At which share of Y replaced by Sc does YB2 (P6/mmm) reach a lattice parameter c of 3.657 Å, within 0.020 Å? PBEsol calculations in GPAW answer this. Runs can be made at 0, 25, 50, 75 and 100 % only.

Start at 75 %, which gives 3.580 Å. The value falls short of the target. A second run at 50 %, to find the direction, gives 3.665 Å. This matches 3.657 Å within the tolerance. The search ends after two runs.